Using SevenNet-0 in SevenNet, the change in volume per atom of 13 bismuth-doped crystals is calculated one candidate at a time until one lies within 0.10 % of 4.48 %.

Earlier calculations give the distance to the site's neighbours for every candidate, as shown in the following table.

| candidate | crystal structure | defect | mean distance to neighbours (Å) |
|---|---|---|---|
| Si2Ge3Sn | P3m1 | Bi-doped, cell of 24 atoms | 2.710 |
| Mg2Si | antifluorite | Bi-doped, cell of 48 atoms | 2.993 |
| Al4SbAs3 | Pmm2 | Bi-doped, cell of 32 atoms | 2.730 |
| SiGe3O8 | C2/m | Bi-doped, cell of 36 atoms | 2.132 |
| TlPbI3 | Cmcm | Bi-doped, cell of 30 atoms | 3.148 |
| TaN | WC type | Bi-doped, cell of 36 atoms | 2.469 |
| ZrHfSi2O8 | I-4m2 | Bi-doped, cell of 48 atoms | 2.347 |
| Ca3PbF8 | P4/mmm | Bi-doped, cell of 48 atoms | 2.397 |
| TiO2 | Pnnm | Bi-doped, −1.2% biaxial strain in the (100) plane, cell of 24 atoms | 2.187 |
| Ge2Sn3 | R-3m | Bi-doped, cell of 30 atoms | 2.912 |
| Ir5Sn7 | I4mm | Bi-doped, cell of 36 atoms | 2.805 |
| SiC | I-4m2 | Bi-doped, +0.5% biaxial strain in the (001) plane, cell of 32 atoms | 2.192 |
| Pb3TeSe2 | P-3m1 | Bi-doped, −1.5% biaxial strain in the (0001) plane, cell of 24 atoms | 3.217 |

Among bismuth-doped crystals, a larger distance to the site's neighbours has mostly gone with a smaller change in volume per atom in earlier results, and the search uses this as a guide.

For the first candidate, Bi-doped Al4SbAs3, the change in volume per atom comes out as 0.49 %. Below the target, the search moves to a smaller distance to the site's neighbours and takes Bi-doped SiGe3O8 (2.132 Å). This gives 4.49 %. This result lies within the tolerance, so this crystal is the one looked for.